Determination of the biaxial strain in the (10-10) plane that gives ZrB2 (P6/mmm) the required density

This section describes a search for the biaxial strain in the (10-10) plane that brings the density of ZrB2 (P6/mmm) to 6.114 g/cm³, within 0.010 g/cm³. All runs use PBEsol in the unnamed plane-wave code. Runs can be carried out at -1, -0.5, 0, +0.5 and +1 % only.

At -1 %, the starting point, the calculation returns 6.304 g/cm³.
With the value too high, the relation that stretching a crystal usually lowers its density determines the side on which to continue. The run at -0.5 % returns 6.251 g/cm³.
A straight line through the last two runs reaches the target at about +0.79 %. The nearest available setting is +1 %, which gives 6.096 g/cm³.
With the target bracketed by -0.5 % and +1 %, the setting +0.5 % between them is chosen next. The result is 6.147 g/cm³.
The target of 6.114 g/cm³ lies between the results for +0.5 % and +1 %, which are neighbouring settings, but neither result is within the tolerance. The closer of the two is +1 %, with 6.096 g/cm³. Linear interpolation between the two results places the target at about +0.82 %.

The following table records every run described above, in the order of execution.

```
strain (%),density (g/cm³)
-1,6.304
-0.5,6.251
1,6.096
0.5,6.147
```